The aim is to find, among 13 crystals of space group P3m1, a crystal whose bulk modulus is 71.3 GPa to within 9.0 GPa. Candidates were calculated one after another using MACE-MPA-0 in MACE.

Values of the volume per atom from earlier calculations are available for all candidates and are shown in the table.

| candidate | volume per atom (Å³) |
|---|---|
| In2AsP | 28.084 |
| HfV2CN2 | 9.832 |
| Ca2CdHgS4 | 29.228 |
| GaAlSb2 | 29.858 |
| TiTa2Co8W | 12.504 |
| WSiC2 | 11.439 |
| NbWC | 13.141 |
| HfNbWC3 | 11.336 |
| Cd3HgSeS3 | 27.460 |
| Al2GaSbAs2N2 | 18.671 |
| AgAuPd2Sn | 19.594 |
| AlIn2P3 | 24.527 |
| MgZn5TeS5 | 22.055 |

Earlier results for crystals of space group P3m1 show that those with a larger volume per atom mostly have a lower bulk modulus. This tendency guides the choice of the next candidate.

A first calculation on WSiC2 yields 165.5 GPa.

The next candidate is Al2GaSbAs2N2, selected for its larger volume per atom of 18.671 Å³, since the previous value was too high. Its result is 80.2 GPa.

Since the value is within the tolerance, this crystal is identified as the one sought, and no further candidates need to be examined.